### Searching crystals with the zinc-blende structure for a specified volume per atom

Among 13 crystals with the zinc-blende structure, one with a volume per atom of 28.997 Å³ to within 0.700 Å³ is sought. Candidates are calculated one after another, using MS2 in GPAW 26.7.0. The mean atomic mass of each candidate is already known and is listed below.

```
candidate	mean atomic mass (u)
AlP	28.98
GePb	139.91
BP	20.89
InN	64.41
ZnSe	72.18
HgSe	139.78
ZnO	40.69
BeSe	43.99
HfC	95.25
ZnS	48.72
ZnTe	96.49
AlAs	50.95
PdTe	117.01
```

The selection relies on a trend seen in earlier results for crystals with the zinc-blende structure: a higher mean atomic mass mostly accompanies a larger volume per atom.

Starting with ZnSe, the calculated volume per atom is 22.594 Å³. The result is too low. The next candidate therefore has a higher mean atomic mass: PdTe, at 117.01 u, which gives 26.131 Å³. As the result lies below the target, HgSe is chosen next for its higher mean atomic mass of 139.78 u. It yields 29.299 Å³. The result agrees with the target of 28.997 Å³ within the tolerance, and this crystal is therefore the one that was sought.